Using PET-OMAD-S in UPET 0.3.1, we calculate the transverse speed of sound of 8 crystals with the antifluorite structure one by one until a value of 2.9 km/s, within 0.1 km/s, is found. The following table lists the volume per atom of the candidates, taken from earlier calculations.

```
candidate	volume per atom (Å³)
Mg2Si	21.061
K2Pt	34.879
Mg2Sn	25.489
Rb2Te	49.923
Na2O	14.174
Ga2Pd	17.116
K2S	32.879
Mg2Ge	21.427
```

The choice of candidates follows a trend from earlier results for crystals with the antifluorite structure: a larger volume per atom mostly comes with a lower transverse speed of sound.

We start with K2S, which gives 2.4 km/s.

Being below the target, the result calls for a smaller volume per atom. The next candidate, Mg2Sn at 25.489 Å³, gives 2.5 km/s.

Since the result falls short of the target, the next candidate has a smaller volume per atom. This is Mg2Ge (21.427 Å³), which gives 3.4 km/s.

The results indicate that the wanted crystal should have a volume per atom between 21.427 Å³ and 25.489 Å³, in line with the rule used to select candidates. None of the candidates not yet computed lies in this range. The closest value obtained was 2.5 km/s, for Mg2Sn, with 2.9 km/s as the target. The search comprised three runs in total.